The aim of this numerical experiment is to find, among 8 crystals that contain arsenic, one whose Young's modulus is 59.76 GPa within 4.00 GPa. The Young's modulus is calculated with PET-MAD-S 1.6 in UPET, one candidate at a time.

For each candidate, the volume per atom is already known from previous calculations, as the table shows.

| candidate | structure | volume per atom (Å³) |
|---|---|---|
| Ga5AsP2N2 | Cm | 16.608 |
| Ga4SbAs2P | R3m | 23.598 |
| Al5In2As7 | I-4m2 | 24.386 |
| NaScAg2As2 | P-62m | 19.768 |
| TaNbAsP | Cm | 16.662 |
| MgGeSbAs | I2_12_12_1 | 27.889 |
| Al4As3P | P-4m2 | 22.307 |
| In6Sb2As2PN | Cm | 27.214 |

Since earlier results for crystals that contain arsenic show a lower Young's modulus mostly accompanying a larger volume per atom, this relation serves as a guide in the search.

For Ga5AsP2N2, with which the search opens, the result is 157.64 GPa. The result is above the target, so we continue with Ga4SbAs2P, a candidate with a larger volume per atom (23.598 Å³), and obtain 98.02 GPa. This is too high, so the next candidate should have a larger volume per atom. We choose MgGeSbAs, whose volume per atom is 27.889 Å³, and obtain 59.52 GPa. The crystal therefore matches the target within the tolerance and is the one the search was looking for.